We calculate the shear modulus of 15 crystals that contain sodium one by one with LDA in SIESTA until one reaches 54.47 GPa within 2.00 GPa. The table below collects the mean nearest-neighbour distance of every candidate from earlier calculations.

\begin{tabular}{lr}
\hline
candidate & mean nearest-neighbour distance (Å) \\
\hline
NaLi2Pb (Heusler) & 2.958 \\
NaAu2 (cubic Laves) & 2.901 \\
NaGa2AgSe4 (I-4) & 2.471 \\
NaAuSe (P6\_3/mmc) & 2.762 \\
NaBiO3 (R3c) & 2.138 \\
BaNa2S2 (P-3m1) & 2.846 \\
NaCu2 (cubic Laves) & 2.615 \\
NaCuS (P4/nmm) & 2.525 \\
Na3Bi (Fm-3m) & 3.229 \\
NaLiTaNbO6 (R3) & 1.964 \\
NaLi5Bi2 (P3m1) & 2.782 \\
NaLiBr2 (P4/mmm) & 2.802 \\
CsNa2P (Heusler) & 3.205 \\
KNaSe (P4/nmm) & 3.021 \\
NaGe2 (CdI2 type) & 2.665 \\
\hline
\end{tabular}

For crystals that contain sodium, earlier results link a larger mean nearest-neighbour distance to a mostly lower shear modulus, and the search relies on this link.

1. We calculate NaCuS first and obtain 35.43 GPa.
2. The result is too low. A smaller mean nearest-neighbour distance points to NaLiTaNbO6, with 1.964 Å, and the calculation gives 78.78 GPa.
3. Drawing a straight line through the two latest results, we expect the target at a mean nearest-neighbour distance of about 2.279 Å. We take NaBiO3, at 2.138 Å the closest left, and obtain 53.71 GPa.

The value lies within the tolerance, so this is the crystal in question and no further candidates need checking.